For SiSb2O7 (P6_3/m), the aim is a lattice parameter c of 12.804 Å, within 0.020 Å, and the share of Sb replaced by As needed for it is sought through calculations with SevenNet-0 in SevenNet 0.13.0. Runs could be performed at 0, 25, 50, 75 and 100 % and at no other settings.

At 50 %, the first run yields 13.165 Å. The value exceeds the target, and with only one run the direction is unknown. A second run at 75 % gives 12.992 Å.

Further along, at 100 %, the value becomes 12.808 Å, the previous step having been too short. Since this is within the tolerance of the target value, the search was complete after three runs.